Which of 13 crystals that contain zirconium has a density of 6.06 g/cm³, within 0.20 g/cm³, is determined with LDA in SIESTA 5.4.2, the density being calculated for one candidate at a time. Each candidate is listed below with its mean atomic mass, known in advance.

| candidate | structure | mean atomic mass (u) |
|---|---|---|
| Zr2Hf2N3 | R3m | 83.06 |
| Zr2HfSe6 | P-31m | 92.75 |
| ZrNbO4 | R-3m | 41.35 |
| ZrTeS2 | Pm | 70.74 |
| ZrSi3Ge2N8 | C2/m | 30.91 |
| Zr4NbN5 | R-3m | 52.78 |
| ZrAg | P4/nmm | 99.55 |
| ZrHfSe4 | C2/m | 97.60 |
| ZrO2 | Pca2_1 | 41.07 |
| CaLi2ZrO4 | P-3m1 | 26.15 |
| ZrSi6Ge3C4 | R3m | 37.55 |
| ZrSi | NiAs type | 59.65 |
| ZrNbC | P2/m | 65.38 |

It is known from earlier results for crystals that contain zirconium that the density is mostly higher when the mean atomic mass is higher. The search is directed accordingly.

The search starts with ZrSi3Ge2N8, giving 5.28 g/cm³.

Too low a value is obtained, so the search moves to a higher mean atomic mass. For ZrNbO4, with 41.35 u, the result is 6.64 g/cm³.

Linear estimation from the last two results gives a mean atomic mass of about 36.90 u. The nearest remaining candidate, ZrSi6Ge3C4 (37.55 u), is calculated and gives 4.37 g/cm³.

As the value is too low, ZrO2 is calculated next, its mean atomic mass being higher at 41.07 u. The result is 6.18 g/cm³.

The target is met by this crystal, so no further candidates are examined.